The question is which of 13 films that contain silicon has a net spin moment per atom of 0.775 μB, within 0.040 μB. The net spin moment per atom is calculated for one candidate at a time, with r2SCAN in VASP 6.6.1. The geometries come from an earlier relaxation with PBE, a separate method. The density of states near the Fermi level of every candidate is known from earlier calculations. It is shown below.

| candidate | crystal structure | film | DOS within 0.2 eV of the Fermi level (states/eV per atom) |
|---|---|---|---|
| Mn3Si(110) | Fm-3m | 6.0 Å | 0.90 |
| VSi2(0001) | P6_422 | 6.4 Å | 0.35 |
| V3GaCo3Si2(110) | – | 12 Å, Ga at the surface | 0.36 |
| ZrTiCoSi2(100) | I-4m2 | 5.7 Å | 0.47 |
| TiV3Co3Si2(110) | – | 12 Å, Ti at the surface | 0.35 |
| Fe2SiGe(100) | P2_1 | 4.6 Å | 0.60 |
| ZrVW2Si4(010) | – | 10 Å, V at the surface | 0.50 |
| La2Ni2SiC3(010) | – | 9 Å, Si at the surface | 0.37 |
| CoRuSi2(100) | P2_1 | 9.2 Å | 0.42 |
| CoMoSi(110) | half-Heusler | 3.9 Å | 0.51 |
| Co2PtRuSi4(100) | – | 9 Å, Pt at the surface | 0.35 |
| PrAg2Si2(100) | I4/mmm | 4.2 Å | 0.88 |
| LaMnSi2(001) | Cmcm | 8.1 Å | 0.52 |

We use a rule from earlier results for films that contain silicon. In these crystals, the net spin moment per atom mostly rises with the density of states near the Fermi level. So a higher density of states near the Fermi level points to a larger net spin moment per atom.

1. Fe2SiGe(100) is the first candidate. It gives a net spin moment per atom of 1.140 μB.
2. The value lies above the target. So the next candidate should have a lower density of states near the Fermi level. We take ZrTiCoSi2(100), whose density of states near the Fermi level is 0.47 states/eV per atom. The result is 0.408 μB.
3. A straight line through the last two results puts the target at a density of states near the Fermi level of about 0.54 states/eV per atom. Among the remaining candidates, LaMnSi2(001) comes nearest, at 0.52 states/eV per atom. It gives 0.771 μB.

This value is close enough to 0.775 μB. The search is complete after three runs.